I looked for the share of Sn replaced by Ge that gives Sn2O3 (R-3) a reflectance at 589 nm of 14.1 %, allowing 0.1 % either way. The calculations use r2SCAN+rVV10 in VASP 6.6.1. The available runs cover 0, 25, 50, 75 and 100 % and nothing in between.

My first calculation is at 0 %. It gives 15.3 %. My first run used a setting at one end of the available range, and the value came out too high. That left only the settings on one side. I ran 25 % next, and it gave 14.5 %.

Since the last step fell short, I continue to 50 % and get 14.1 %. At 50 % I get 14.1 %, which meets the target of 14.1 %. In total I made three runs.